Identifying a crystal with a given density of states near the Fermi level among crystals that contain lanthanum

The aim was to find, among 12 crystals that contain lanthanum, a crystal whose density of states near the Fermi level equals 1.225 states/eV per atom to within 0.040 states/eV per atom. Each candidate was calculated in turn using PBEsol in SIESTA 5.4.2.

Earlier calculations provide the mean nearest-neighbour distance of each candidate. These are collected in the following table.

| candidate | structure | mean nearest-neighbour distance (Å) |
|---|---|---|
| La2Sb | I4/mmm | 3.29 |
| LaAl3Cu | I4mm | 2.59 |
| LaMo2B2 | I4/mmm | 2.47 |
| LaMnZn2 | P4/mmm | 2.75 |
| LaFePS | P4/nmm | 2.53 |
| La3InB | Pm-3m | 2.85 |
| La3AlGe | Pm-3m | 3.06 |
| LiLaPbP2 | Pmmm | 2.69 |
| LaMg2 | cubic Laves | 3.25 |
| LaRu2SbO6 | R3 | 2.09 |
| La3Al | Cu3Au type | 3.49 |
| LiLaAu4Ge4 | P4mm | 2.67 |

Earlier data for crystals that contain lanthanum suggest that the mean nearest-neighbour distance and the density of states near the Fermi level vary together: where the mean nearest-neighbour distance is larger, the density of states near the Fermi level is mostly higher as well. The choice of candidates followed this pattern. LiLaAu4Ge4 was calculated first, with a density of states near the Fermi level of 0.422 states/eV per atom. With the result below the target, the search moved to La3Al, whose mean nearest-neighbour distance is larger at 3.49 Å, and obtained 1.238 states/eV per atom. This crystal thus satisfies the target of 1.225 states/eV per atom and concludes the search.